Task: find the biaxial strain in the (0001) plane at which WS2 (R3m) has a mean nearest-neighbour distance of 2.384 Å, give or take 0.001 Å. Each run uses PBEsol+D3(BJ) in the unnamed plane-wave code. Only a fixed set of settings is allowed: -2.25, -1.5, -0.75 and 0 %.

The first run is at 0 %. It gives 2.389 Å.

So far the value is too high. Since stretching a crystal usually moves its atoms apart, the search moves to -1.5 %. The result is 2.380 Å.

A linear estimate from the last two points puts the target near -0.83 %. We run at -0.75 %, the closest setting on offer, and get 2.384 Å.

The target is met, so the search finishes.